This section determines, by revTPSS calculations in VASP, the biaxial strain in the (10-10) plane for which the volume per atom of PdSb (NiAs type) is 20.289 Å³, within 0.030 Å³. The setting can take only the values 0, +1.5, +3 and +4.5 %, and no others are available for calculation.

A first calculation at 0 % gives a value of 20.102 Å³.

At this stage the result was too low. It is known that stretching a crystal usually gives it more volume. Accordingly, the search moved to +1.5 %, where the calculated value was 20.294 Å³.

This satisfies the tolerance. In total the search comprised two runs.